The mean nearest-neighbour distance of MgZnO2 (Cm) depends on the biaxial strain in the (001) plane. Runs with PBEsol in VASP are used to find where it comes to 1.985 Å, within 0.002 Å. Runs can only be done at -3, -1.5, 0, +1.5 and +3 %. Nothing in between is available.

The first run, at +1.5 %, gives 1.977 Å.

The value so far is too low. Since stretching a crystal usually moves its atoms apart, the next run moves to +3 %, which gives 1.985 Å.

This meets the tolerance, which ends the search after two runs.